# Finding the share of S replaced by Se that gives ZrHf3S8 (single layer) its wanted effective hole mass

For ZrHf3S8 (single layer), we search for the share of S replaced by Se that brings the effective hole mass to 0.219 mₑ, within 0.004 mₑ. Each run uses GLLB-SC in GPAW 26.7.0. The crystal structures come from an earlier relaxation with r2SCAN. Only the settings 0, 12.5, 62.5, 75 and 100 % are available for a run, and the search stays within them.

The first run, at 12.5 %, gives 0.297 mₑ. The result lies above the target, and one run leaves the direction open. We therefore calculate at 62.5 % and find 0.235 mₑ. The last two runs, joined by a straight line, point to about 75 %. At 75 %, the nearest available setting, we find 0.234 mₑ. The value moves toward the target without reaching it. A run further on, at 100 %, returns 0.218 mₑ. This lies within the tolerance, so the search stops after four runs.